### A crystal with a chosen density among crystals that contain antimony

To find, among 14 crystals that contain antimony, the one with a density of 3.963 g/cm³, within 0.100 g/cm³, I calculated the candidates one by one using r2SCAN in the unnamed code.

I started from the known mean atomic mass of each candidate, listed in the table below.

| candidate | structure | mean atomic mass (u) |
|---|---|---|
| Al3In3SbAs3P2 | P31m | 69.49 |
| InSb | CsCl type | 118.29 |
| AlGa3SbAsP2 | Pm | 61.85 |
| Al5InSbN5 | P3m1 | 36.79 |
| KAgSb2S4 | C2 | 64.84 |
| Al2GaSb2As | Imm2 | 73.69 |
| Al2Ga2SbP3 | Amm2 | 51.01 |
| AlIn3Au2Sb6 | C222 | 124.66 |
| Cs2AuSbBr6 | P4/mmm | 106.40 |
| Mg3SbAs | Cmme | 53.92 |
| ScSbS2 | C2/c | 57.71 |
| Ni3Sb | P6_3/mmc | 74.46 |
| GaB5Sb6 | Cm | 71.19 |
| In3SbAsP | Pmm2 | 95.35 |

The choice was guided by earlier results for crystals that contain antimony, where those with a higher mean atomic mass mostly also have a higher density.

My first choice was Mg3SbAs, and its density turned out to be 3.446 g/cm³.

To bring the value up, the next candidate needed a higher mean atomic mass, so I took AlGa3SbAsP2 (61.85 u), which gave 4.479 g/cm³.

From a straight line through the last two results I estimated a mean atomic mass of about 57.89 u, and ScSbS2, at 57.71 u, was the closest one still untried. Its result was 4.022 g/cm³.

That matches 3.963 g/cm³, so this crystal is the one the search was after.